Goal: a band gap of 6.87 eV for CO2 (Ima2), within 0.02 eV, by varying the biaxial strain in the (010) plane. All runs use PBEsol in VASP 6.6.1. Runs are possible only at -2, -1, 0, +1 and +2 %.

At 0 %, the first calculation gives 7.01 eV.

The value is too high. With only one run the direction is unknown, so the next run probes +2 % and gives 6.72 eV.

A straight line through the last two runs reaches the target at about +1.0 %. The nearest available setting, +1 %, gives 6.88 eV.

This is within the tolerance, so the search ends.